Among 13 films that contain platinum, the one with a maximum atomic spin moment of 1.845 μB, within 0.100 μB, was sought. The maximum atomic spin moment was calculated for one candidate at a time with PBEsol in GPAW 26.7.0.

The following table gives the density of states near the Fermi level of the candidates, taken from earlier calculations.

```
candidate	crystal structure	film	DOS within 0.2 eV of the Fermi level (states/eV per atom)
FeCoNiPt(110)	Pmm2	8.4 Å	1.0
NiPdPt3(100)	–	8 Å, Ni at the surface	1.8
CrPtTe4(10-10)	P-3m1	6.9 Å	0.5
FePt(110)	–	11 Å, Fe at the surface	0.9
Fe3Ni2Pt(100)	Cmmm	5.4 Å	1.0
Co3Pt(111)	Cu3Au type	6.2 Å	1.3
Zr3TiZnPt(100)	–	11 Å, Ti at the surface	1.3
CrPtSb2(10-10)	P-3m1	10.7 Å	0.5
VPtSi(10-10)	P6_3/mmc	7.3 Å	0.9
Fe2Ni3Pt3(111)	–	8 Å, Pt at the surface	0.8
Co2PtIr(001)	–	9 Å, Ir at the surface	1.4
MnPtSb(110)	half-Heusler	10.9 Å	0.4
FeNiPt(11-20)	P3m1	6.6 Å	1.0
```

For films that contain platinum, earlier results indicate that the maximum atomic spin moment is mostly smaller where the density of states near the Fermi level is higher. This was taken into account when the candidates were chosen.

For Fe3Ni2Pt(100), the first candidate, the calculation gave 2.981 μB. A crystal with a higher density of states near the Fermi level was needed after this high value, and Co2PtIr(001), at 1.4 states/eV per atom, was calculated, giving 1.812 μB. This crystal is thus the one that was looked for, and no further candidates were calculated.